For CdCu2SnSe4 (I-42m), the share of Se replaced by S was sought at which the volume per atom equalled 21.605 Å³ to within 0.200 Å³. The volume per atom was calculated with HSE06 using the unnamed plane-wave code. Runs were possible only at the following settings: 0, 25, 50, 75 and 100 %.

Starting at 25 %, the calculation gave a value of 23.971 Å³. Being too high, the result called for a second run, since one run alone did not indicate the direction. At 75 %, the value was 22.309 Å³. A linear estimate put the target at approximately 96 %. The closest setting that could be used was 100 %, where the result was 21.525 Å³. This value satisfied the tolerance set for the target, and the search finished after three runs in total.